The target is a Debye temperature of 147.6 K, within 20.0 K, among 14 crystals of four elements. Each candidate's Debye temperature is calculated in turn with PET-OMat-S in UPET.

For each candidate, the volume per atom is known from previous calculations:

| candidate | structure | volume per atom (Å³) |
|---|---|---|
| Ti2TaVO8 | Pmmm | 11.14 |
| CdCoIrSi | P4mm | 14.04 |
| ZrTiCr2N4 | P4/mmm | 10.13 |
| Al4SbAsP2 | Pmm2 | 23.61 |
| Cd2Ge2Bi3P | C2 | 32.50 |
| PtSn3Se2S6 | R-3m | 24.60 |
| TaNbAl10Pt4 | Cmmm | 15.52 |
| Zn2Cd2Te3Se | P3m1 | 31.38 |
| NiPdPt2Si4 | Pm | 14.48 |
| In4SbAs2P | R3m | 30.50 |
| Al2Ga3BiAs4 | R3m | 25.47 |
| ZnCd3SeS3 | P3m1 | 25.54 |
| Al4Co2CuRu | I4/mmm | 12.49 |
| Hf2Ti2NbN5 | R3m | 10.73 |

Among crystals of four elements, a larger volume per atom has mostly gone with a lower Debye temperature in earlier results. That guided the choice here.

I started with Al2Ga3BiAs4. Its Debye temperature comes out as 274.9 K.

Above the target. Cd2Ge2Bi3P has a larger volume per atom, 32.50 Å³, and gives 145.5 K.

That meets the target of 147.6 K, and the search stops after two runs.